### Finding a crystal with a given elastic constant C44 among crystals of space group P4/mmm that contain oxygen

Here it is shown how one of 9 crystals of space group P4/mmm that contain oxygen can be found with an elastic constant C44 within 3 GPa of 132 GPa. Each calculation is made with LDA in the unnamed plane-wave code and covers a single candidate. The table below gives the formation energy for each candidate, as obtained in earlier calculations.

```json
[
  {"candidate": "ScAl2BiO6", "formation energy (eV/atom)": -2.810},
  {"candidate": "ReMoO6", "formation energy (eV/atom)": -2.110},
  {"candidate": "Ca2TiRuO6", "formation energy (eV/atom)": -2.792},
  {"candidate": "CaSn2PbO6", "formation energy (eV/atom)": -2.027},
  {"candidate": "TiRuPb2O6", "formation energy (eV/atom)": -1.949},
  {"candidate": "LaScAl2O6", "formation energy (eV/atom)": -3.472},
  {"candidate": "Cs2TaNbO6", "formation energy (eV/atom)": -2.722},
  {"candidate": "LaLuAl2O6", "formation energy (eV/atom)": -3.594},
  {"candidate": "Ba2TiRuO6", "formation energy (eV/atom)": -2.859}
]
```

Among crystals of space group P4/mmm that contain oxygen, a higher formation energy has mostly been found together with a lower elastic constant C44 in earlier results. The search is guided by this rule.

To begin with, the elastic constant C44 of CaSn2PbO6 is calculated. It is 74 GPa. The value is too low. The next candidate is therefore Ba2TiRuO6, whose formation energy of -2.859 eV/atom is lower, and 117 GPa is found for it. This result is too low, so a crystal with a lower formation energy is chosen next: LaScAl2O6, whose formation energy is -3.472 eV/atom. It gives 130 GPa. This crystal is therefore the one that was looked for, and the search is complete.